The search runs over 15 crystals of space group Pmn2_1. The target shear modulus is 56.0 GPa, within 2.0 GPa. One candidate at a time gets a PET-OMat-S calculation in UPET 0.3.1.

Here is the volume per atom of each candidate. We know these from earlier calculations.

| candidate | volume per atom (Å³) |
|---|---|
| Li2AlGaO4 | 10.642 |
| Ga4CdAu | 20.398 |
| MoGeO5 | 12.665 |
| Rh2SiGe | 14.761 |
| ZrTaSiGe | 17.804 |
| Ru2SiGe | 14.321 |
| Pd2GePb | 19.296 |
| ScNbSi2 | 16.641 |
| ZrRuSi2 | 15.330 |
| NiPtGe | 14.400 |
| Pd2SiGe | 15.838 |
| TiIrGe2 | 16.443 |
| TiWO5 | 13.575 |
| MnCrSi2 | 11.877 |
| ZrIrSi2 | 15.523 |

Earlier results for crystals of space group Pmn2_1 show a trend. Those with a larger volume per atom mostly have a lower shear modulus. We use this to guide the choice. First up is Ga4CdAu, which gives 7.9 GPa. That is too low. So we want a crystal whose volume per atom is smaller. We take ZrRuSi2, with a volume per atom of 15.330 Å³. It gives 58.1 GPa. Fit a line through the two latest results. It suggests a volume per atom of roughly 15.542 Å³. Among the rest, ZrIrSi2 is closest with 15.523 Å³. That gives 55.2 GPa. That is close enough to the target. This crystal is the one, and it took three runs to find.